CaMgO2 (R-3m): adjusting biaxial strain in the (11-20) plane to reach a target band gap

Target: a band gap of 4.18 eV for CaMgO2 (R-3m), with a tolerance of 0.01 eV. The setting to vary is the biaxial strain in the (11-20) plane, and the calculations use PBE in CP2K 2026.2. We can only run the calculations at -2, -1, 0, +1 and +2 %.

Run one is at -1 %. It gives 4.15 eV. Too low so far. To learn which way to move, we add a run at +1 %, which gives 3.96 eV.

Since the step went the wrong way, we run at -2 % on the opposite side and get 4.22 eV. The target of 4.18 eV lies between the results for -2 % and -1 %, which are neighbouring settings, but neither result is within the tolerance. The closest is -1 %, with 4.15 eV. A straight line between the two results reaches the target at about -1.4 %.